The strain along [0001] under uniaxial stress required for Al2O3 (R-3c) to have a minimum direct gap of 5.737 eV, within a tolerance of 0.004 eV, is found through a series of PBE calculations in GPAW. Runs can be carried out at -3, -2, -1 and 0 %, and at no other setting.

The first run, at 0 %, gives 5.757 eV. The value from the first run, made at the end of the available range, is too high. The search accordingly moves to the settings that remain on one side, beginning with -2 %, which gives 5.710 eV. The last two runs, joined by a straight line, point to roughly -0.9 %. At -1 %, the closest setting that can be used, the result is 5.739 eV. This meets the target: at -1 %, the value is 5.739 eV. The search took three runs.